This entry follows a search among 8 crystals that contain magnesium for a maximum zone-centre phonon frequency without LO shift of 214 cm⁻¹, to within 5 cm⁻¹. Each candidate was calculated in turn with optB86b-vdW in VASP. The candidates are listed below together with their mean atomic mass, which was already available.

| candidate | structure | mean atomic mass (u) |
|---|---|---|
| LiMgHgPd | F-43m | 84.56 |
| LiMgAuPd | F-43m | 83.66 |
| Mg3Bi2 | P-3m1 | 98.17 |
| YMg | CsCl type | 56.61 |
| MgAg | CsCl type | 66.09 |
| Mg2Sn | antifluorite | 55.77 |
| MgScSe2I | I-4m2 | 70.82 |
| Mg3Sb2 | P-3m1 | 63.29 |

For crystals that contain magnesium, previous calculations suggest a simple rule: where the mean atomic mass is higher, the maximum zone-centre phonon frequency without LO shift is mostly higher. The next candidate is picked accordingly.

1. A first calculation for YMg yields a maximum zone-centre phonon frequency without LO shift of 227 cm⁻¹.
2. The result lies above the target. We therefore moved to a lower mean atomic mass and tried Mg2Sn (55.77 u), which gives 214 cm⁻¹.

At 214 cm⁻¹, the Mg2Sn result meets the target, and two runs were needed in all.